## Setting the lattice parameter c of MgZn3O4 (Pm) by varying the pressure

To find out at which pressure the lattice parameter c of MgZn3O4 (Pm) equals 5.6029 Å to within 0.0050 Å, a series of PBE calculations was run in VASP. Only the settings 0, 2, 4, 6 and 8 GPa were available for the runs.

At 0 GPa, the first calculation gives 5.6847 Å.
Physics gives a clear hint here: pressure usually shortens the lattice parameters. With the value too high, the next setting to try was 4 GPa, and it produced 5.6295 Å.
According to a straight line through the last two points, the target lies at about 5.9 GPa. The nearest setting that can be used is 6 GPa, which gives 5.6045 Å.
As this falls within the allowed deviation from 5.6029 Å, the search stopped here, having taken three runs in total.